Tuning the mean nearest-neighbour distance of TaWMo4P6 (Pmm2) by biaxial strain in the (010) plane

Goal: the biaxial strain in the (010) plane at which the mean nearest-neighbour distance of TaWMo4P6 (Pmm2) reaches 2.4638 Å, within 0.0010 Å. Calculations use PET-MAD-S 1.6 in UPET. Calculations can be done for -1.6, -0.8, 0, +0.8 and +1.6 % and for no other settings.

The search starts at 0 %, which gives 2.4619 Å. Stretching a crystal usually moves its atoms apart. The value so far is too low. So +1.6 % is tried next. It gives 2.4730 Å. Since the target is between the values at 0 % and +1.6 %, the run goes to +0.8 %. It gives 2.4673 Å. 0 % and +0.8 % are adjacent settings. Their results bracket the target of 2.4638 Å. Neither lies within the tolerance. The nearer one is 0 %, giving 2.4619 Å. The target would be reached at about +0.28 % on a straight line between them.